The task is to find the pressure that gives GaAlN2 (R-3m) a minimum direct gap of 4.61 eV, to within 0.02 eV. The runs use HSE06@PBE in GPAW 26.7.0. A relaxation with PBEsol preceded these calculations and fixed the structures. Calculations are available only at the following settings: 0, 3, 6 and 12 GPa.

Starting at 3 GPa, the run gives 4.29 eV. The value is below the target, but the direction is not yet known, so we try 6 GPa. This gives 4.40 eV. The last two runs, joined by a straight line, point to about 11.7 GPa. The run at 12 GPa, the nearest setting, gives 4.61 eV. The result is close enough to the target of 4.61 eV, and the search stops here.